# Identification of a crystal with a specified mean nearest-neighbour distance among crystals of four elements

The task was to find which of 13 crystals of four elements has a mean nearest-neighbour distance of 2.71 Å, within 0.04 Å. The mean nearest-neighbour distance was calculated for one candidate at a time with PBE in VASP.

Known values of the mean atomic mass for the candidates are tabulated below.

| candidate | mean atomic mass (u) |
|---|---|
| CsNaH2O2 (Pm) | 31.7 |
| MgHgB4C4 (P2/m) | 31.6 |
| In4SbAsP2 (P-42m) | 89.7 |
| Cr4AlGaC2 (P-6m2) | 41.1 |
| Ca2AgAuP2 (P-6m2) | 74.5 |
| Al2Ga2SbAs3 (Cm) | 67.5 |
| ScAlGa2N4 (R3m) | 33.4 |
| NaLiNb2Se6 (R3) | 69.0 |
| TaAl5CuW (P4/mmm) | 70.4 |
| Zr2SiGeO8 (Imm2) | 34.3 |
| TiSiPb2O6 (P4/mmm) | 58.6 |
| Al5SbAs2P2 (I-4m2) | 46.8 |
| Al2In3As4P (R3m) | 72.9 |

Earlier results for crystals of four elements showed that those with a higher mean atomic mass mostly had a larger mean nearest-neighbour distance. This trend was used to choose the next candidate.

Al2Ga2SbAs3 was calculated first. Its mean nearest-neighbour distance came out at 2.51 Å.

Since the value fell short of the target, Ca2AgAuP2 was chosen for its higher mean atomic mass of 74.5 u. The result was 2.72 Å.

The result met the target of 2.71 Å within the tolerance, so this was the crystal being sought.